Calculations with LDA in CP2K are run on 8 crystals that contain cadmium, one after the other, until one has a maximum zone-centre phonon frequency without LO shift of 518.0 cm⁻¹ within 10.0 cm⁻¹.

The volume per atom of each candidate is known from earlier calculations:

| candidate | structure | volume per atom (Å³) |
|---|---|---|
| CdPbI4 | P3m1 | 36.5 |
| ZnCdHgS3 | P3m1 | 22.5 |
| CdAl2O4 | spinel | 10.3 |
| ZnCdO2 | P-4m2 | 13.5 |
| ZnCdSe2 | P3m1 | 24.6 |
| Cd2AsI | P3m1 | 32.0 |
| CdO | wurtzite | 15.8 |
| CdPb2Te2S | P-3m1 | 27.6 |

Among crystals that contain cadmium, earlier results link a larger volume per atom to a lower maximum zone-centre phonon frequency without LO shift in most cases. We use this to choose.

The search begins with CdAl2O4. The calculated maximum zone-centre phonon frequency without LO shift is 787.5 cm⁻¹. The result exceeds the target. We move to ZnCdHgS3, with a larger volume per atom of 22.5 Å³, and get 335.6 cm⁻¹. A straight line through the last two results puts the target at a volume per atom of about 17.6 Å³. Of those left, CdO is nearest, with 15.8 Å³. It gives 446.8 cm⁻¹. Drawing a straight line through the last two results gives a volume per atom near 11.5 Å³. Next is ZnCdO2, with 13.5 Å³. It gives 515.7 cm⁻¹. This is the crystal sought. The search ends after four runs.